# Search among crystals that contain strontium for a prescribed shear modulus

The search covers 14 crystals that contain strontium, with the aim of finding a shear modulus of 24.47 GPa (tolerance 1.00 GPa). Candidates were calculated one after another with PET-OMAD-S in UPET 0.3.1. The candidates and their mean nearest-neighbour distances, as obtained in earlier calculations, are as follows.

```
candidate       structure  mean nearest-neighbour distance (Å)
Ba3SrF8             Pm-3m                               2.5704
Ba3SrLi4P4           C2/m                               2.7893
SrF2             fluorite                               2.4929
Ba2SrAl3Si3H3          R3                               2.1319
SrAs                P-62m                               2.8447
SrLi4Se2Br2        P4/mmm                               2.6099
BaSrGa10           P6/mmm                               2.8244
Sr3Ga3SiGe2H3          R3                               2.1076
Cs2SrSnCl6         P4/mmm                               2.9965
BaSrPt2As2          P-6m2                               2.7649
SrCa2SbN           P4/mmm                               2.6430
Sr3Al6InCd2Sb3       P31m                               2.8088
Sr3Zn6SbAs5          P31m                               2.6419
SrCa3S              Pm-3m                               3.0528
```

Within crystals that contain strontium, earlier results link a larger mean nearest-neighbour distance to a lower shear modulus in most cases. The candidates were chosen on this basis. For SrLi4Se2Br2, the first candidate, the calculated shear modulus is 8.23 GPa. Since the value falls short of the target, Ba2SrAl3Si3H3 was taken next because of its smaller mean nearest-neighbour distance of 2.1319 Å. The result is 37.51 GPa. The value lies above the target. SrF2, whose mean nearest-neighbour distance is larger at 2.4929 Å, was calculated next and gives 35.48 GPa. The result is too high. The next candidate, Ba3SrF8, has a larger mean nearest-neighbour distance (2.5704 Å) and gives 24.05 GPa. This crystal is the one sought, and the search ends after four runs.